For AlB2N3 (Amm2), the pressure is adjusted until the calculated volume per atom lies within 0.030 Å³ of 9.563 Å³. All runs use rev-vdW-DF2 in VASP 6.6.1. Runs can be performed at 0, 1, 2 and 3 GPa, and at no other setting.

Starting at 0 GPa, the result is 10.135 Å³.

It is known that pressure lowers the volume per atom. With the present value too high, the next run uses 2 GPa and gives 9.670 Å³.

Since the value approached the target without reaching it, the setting is moved further, to 3 GPa, giving 9.498 Å³.

None of the available settings gives a result within the tolerance of the target value. The results for 2 GPa and 3 GPa, which are neighbours, enclose 9.563 Å³. The closer one belongs to 3 GPa and amounts to 9.498 Å³. Linear interpolation places the target at about 2.6 GPa.